Find, among 9 crystals of space group Cmcm, one with a minimum direct gap of 2.1 eV within 0.2 eV. Each candidate is calculated in turn with PBEsol in Quantum ESPRESSO 7.5.

From earlier calculations, the candidates have the following values of formation energy.

```
candidate  formation energy (eV/atom)
RbAuS                           -0.73
NaBBr4                          -0.98
AgAuS                            0.06
NaBCl4                          -1.29
NaBF4                           -2.96
Li2SeO4                         -1.46
Li2SO4                          -1.96
SiO2                            -2.86
CsKCl2                          -1.97
```

Guide: in earlier results for crystals of space group Cmcm, the minimum direct gap is mostly smaller where the formation energy is higher. Calculating NaBBr4 first yields a minimum direct gap of 4.4 eV. To bring the value down, we choose a higher formation energy. AgAuS has 0.06 eV/atom and gives 0.3 eV. A linear estimate places the target at about -0.40 eV/atom in formation energy. Of the remaining crystals, RbAuS (-0.73 eV/atom) is nearest. Result: 2.1 eV. Its value matches 2.1 eV within the tolerance, so this is the crystal looked for.